The aim is to find the pressure at which GaAs (NiAs type) has a mean nearest-neighbour distance of 2.62 Å, within 0.01 Å. The mean nearest-neighbour distance is calculated with GFN1-xTB in tblite 0.8.0. The available settings are limited to 0, 4, 8 and 12 GPa.

We start at 0 GPa, which gives 2.71 Å. Given that pressure usually brings the atoms closer together and that the present value is too high, the next run uses 4 GPa. Its result is 2.66 Å.

From a linear estimate through the last two points, the target lies at about 7.2 GPa. The run at the nearest available setting, 8 GPa, gives 2.62 Å. With this result inside the tolerance, the search is complete after three runs.